This search varies the biaxial strain in the (001) plane for AlIn3P4 (P-43m). The target is a minimum direct gap of 1.717 eV, give or take 0.010 eV. The calculations use r2SCAN in the unnamed code. The settings available for runs are -2.4, -1.2, 0, +1.2 and +2.4 %, and no others.

The first run, at 0 %, gives 1.687 eV.

This is too low. One run does not show which way to go. A second run at +1.2 % gives 1.545 eV.

The last step went the wrong way. The next run is at -1.2 %, on the other side. It gives 1.724 eV.

This falls within the tolerance of the target value, 1.717 eV. The search ends after three runs.